Searching crystals that contain indium for a target Young's modulus

Which of 12 crystals that contain indium has a Young's modulus of 69.3 GPa, within 9.0 GPa? The Young's modulus is calculated with PBEsol in Quantum ESPRESSO 7.5, one candidate at a time. Known formation energies of the candidates, from earlier calculations:

| candidate | formation energy (eV/atom) |
|---|---|
| Sc3InN4 (P4/mmm) | -1.51 |
| Ga2InCuO4 (P-6m2) | -1.45 |
| Y2ScInN4 (R3m) | -1.40 |
| MgTiIn2N4 (P-6m2) | -0.50 |
| ScAlIn2N4 (Cmmm) | -0.66 |
| ScZnInO4 (R3m) | -2.25 |
| AlGaIn2O6 (R-3) | -2.01 |
| GaInP2 (P-4m2) | -0.29 |
| In2IBr (C2/m) | -0.67 |
| InAs (wurtzite) | -0.19 |
| AlIn2P3 (I-4m2) | -0.32 |
| InAsO4 (I4_1/a) | -1.42 |

Earlier results for crystals that contain indium show that those with a higher formation energy mostly have a lower Young's modulus. This guides the choice. GaInP2 comes first and yields 103.2 GPa. The result is too high. InAs, with the higher formation energy of -0.19 eV/atom, follows and gives 66.9 GPa. The result meets 69.3 GPa within the tolerance, and this crystal is the one looked for.